Target: a maximum atomic spin moment of 0.895 μB, within 0.040 μB, among 13 crystals that contain iridium. Candidates are calculated sequentially with PBE in Quantum ESPRESSO 7.5. The geometries used here were obtained from an earlier relaxation with PBEsol. Values of density of states near the Fermi level from earlier calculations are available for all candidates:

| candidate | DOS within 0.2 eV of the Fermi level (states/eV per atom) |
|---|---|
| MnIr3 (P6_3/mmc) | 1.0 |
| CoIr (P3m1) | 1.1 |
| Co2Ir2Ru (I4/mmm) | 1.1 |
| CoIr (P-3m1) | 1.0 |
| TiAlCoIr (Pmmm) | 0.5 |
| Co2RhIr (R-3m) | 1.4 |
| Mn6NiIr (P4/mmm) | 1.3 |
| LiIrF6 (R-3) | 0.8 |
| Ba2LaIrO6 (R-3) | 0.4 |
| AlCo2Ir (Immm) | 1.0 |
| CoIrRu2 (P-6m2) | 0.9 |
| ZrVIrSi2 (I-4m2) | 0.6 |
| Co2NiIr (P3m1) | 1.2 |

The choice of candidate is guided by earlier results for crystals that contain iridium: in these, the density of states near the Fermi level and maximum atomic spin moment mostly rise together, so a higher density of states near the Fermi level points to a larger maximum atomic spin moment.

1. We begin with CoIr (P3m1), which gives 1.709 μB.
2. Since the value is too high, ZrVIrSi2 is tried next because of its lower density of states near the Fermi level of 0.6 states/eV per atom. Its result is 1.477 μB.
3. Too high. The next choice is Ba2LaIrO6, whose density of states near the Fermi level of 0.4 states/eV per atom is lower, and it yields 0.810 μB.
4. Linear estimate for the density of states near the Fermi level at the target: about 0.4 states/eV per atom. Nearest remaining candidate: TiAlCoIr, at 0.5 states/eV per atom, giving 0.860 μB.

This crystal meets the target of 0.895 μB, which concludes the search after four runs.